## Target minimum direct gap within crystals of space group Cm

Among 14 crystals of space group Cm, one with a minimum direct gap of 4.5 eV within 0.1 eV is sought. G0W0@PBE calculations in VASP, one candidate at a time. Prior structure relaxation: PBE. Already known mean atomic mass per candidate:

| candidate | mean atomic mass (u) |
|---|---|
| Al3SbAsP | 51.43 |
| TaNbO5 | 50.55 |
| Al2B3N5 | 15.64 |
| Ga4As3P | 66.83 |
| SiGe | 50.36 |
| Ga5InP6 | 54.11 |
| GeSnTe2 | 111.63 |
| Al5InP6 | 36.30 |
| YGaN2 | 46.66 |
| GaAlN2 | 31.18 |
| SiGeN2O | 28.95 |
| InP2N3 | 36.46 |
| AlGa3As2P2 | 55.99 |
| AlB2N3 | 15.10 |

Previous results for crystals of space group Cm mostly pair a higher mean atomic mass with a smaller minimum direct gap, and candidates are chosen accordingly.

SiGe first. Its minimum direct gap comes out as 1.5 eV.

Since the target is undershot, the next candidate is Al2B3N5, whose mean atomic mass is lower at 15.64 u, and it returns 4.4 eV.

This crystal is the one looked for, and the search ends here.